**Data for Nb2AlC (P6_3/mmc): work function against thickness of a film with (10-10) faces**

Sought: the thickness of a film with (10-10) faces that gives Nb2AlC (P6_3/mmc) a work function of 4.34 eV, within 0.02 eV. All runs were made with r2SCAN in the unnamed code. The crystal structures had been relaxed with PBE before these calculations. No settings other than 5.4, 8.1, 10.8 and 13.5 Å were considered in the calculations.

A first run is made at 8.1 Å. It gives 4.19 eV. This is too low, and the direction cannot be told from one run, so a second run is made at 13.5 Å, giving 4.02 eV.

The last step moved away from the target. A run at 5.4 Å, on the other side, gives 4.35 eV. The deviation from the target is within the tolerance. The search was therefore closed.